This section finds the pressure that gives InGeBiTe4 (I-4m2) a mean nearest-neighbour distance of 2.8561 Å, within 0.0040 Å. All runs used PBEsol as implemented in CP2K. Only 0, 2, 4, 6 and 8 GPa are available as settings for the runs.

The first run, at 4 GPa, gives 2.8927 Å. The current result is too high. Because pressure usually brings the atoms closer together, the search moved to 8 GPa, which gave 2.8560 Å. This meets the target within the tolerance. The search required two runs.